The goal was to find, among 12 crystals that contain sulfur, a crystal with a density of 6.862 g/cm³, give or take 0.200 g/cm³. Candidates were calculated one by one with PET-OMAD-S+D3(BJ) in UPET 0.3.1. For each candidate, the mean atomic mass was known beforehand:

<table>
<tr><th>candidate</th><th>structure</th><th>mean atomic mass (u)</th></tr>
<tr><td>Zn6TeSe3S2</td><td>C2</td><td>68.4</td></tr>
<tr><td>Cd2Hg2Te3S</td><td>Pm</td><td>130.1</td></tr>
<tr><td>Al2S3</td><td>Cc</td><td>30.0</td></tr>
<tr><td>MgZn2SeS2</td><td>I-4m2</td><td>49.7</td></tr>
<tr><td>WMo2Se4S2</td><td>Cm</td><td>84.0</td></tr>
<tr><td>Mo4TeSe4S3</td><td>Cm</td><td>77.0</td></tr>
<tr><td>CuInS2</td><td>I-42d</td><td>60.6</td></tr>
<tr><td>MgS</td><td>P4_2/mnm</td><td>28.2</td></tr>
<tr><td>Zn4TeSe2S</td><td>Pmm2</td><td>72.4</td></tr>
<tr><td>WMoTe2S2</td><td>P3m1</td><td>99.9</td></tr>
<tr><td>Hg4Te2SeS</td><td>Aem2</td><td>146.1</td></tr>
<tr><td>Zn3SeS2</td><td>Imm2</td><td>56.5</td></tr>
</table>

For crystals that contain sulfur, earlier results suggested that a higher mean atomic mass usually meant a higher density, so the search followed that lead.

First came Al2S3, and its density turned out to be 2.476 g/cm³. Too low, and the search moved to a higher mean atomic mass, choosing WMoTe2S2 (99.9 u), which gave 8.555 g/cm³. Joining the last two results with a straight line suggested a mean atomic mass near 80.4 u. Mo4TeSe4S3, at 77.0 u, was the nearest remaining choice and gave 6.962 g/cm³. That was close enough to 6.862 g/cm³, so this crystal was the one the search had been looking for. It took three runs.